The aim is to find the strain along [010] under uniaxial stress at which the mean nearest-neighbour distance of TiTa2WSi4 (Pmm2) reaches 2.6298 Å, to within 0.0010 Å. The mean nearest-neighbour distance is calculated with PBE in CP2K. Calculations are available only at the following settings: -1, -0.5, 0, +0.5 and +1 %.

A first calculation at 0 % gives 2.6252 Å. It is known that stretching a crystal usually moves its atoms apart. With the current value too low, the next run therefore uses +1 % and returns 2.6349 Å.

The last two runs, joined by a straight line, point to about +0.47 %. The nearest setting that can be used is +0.5 %, giving 2.6300 Å. This value is acceptable, being within the tolerance, and the search concludes with three runs in all.